At which number of layers does the minimum direct gap of B4PN3 (R-3m) come to 3.39 eV, within 0.03 eV? We answer this with PBE+D3(BJ) runs in GPAW with local orbitals. Before these calculations, another method, r2SCAN+D3(BJ), relaxes the crystal structures. The only settings we can calculate are 1, 2, 3 and 5 layers.

At 2 layers the calculation returns 3.17 eV.

Too low so far, and the direction is unclear from a single run. We add a run at 1 layer: 3.40 eV. That is within the tolerance. The search takes two runs in total.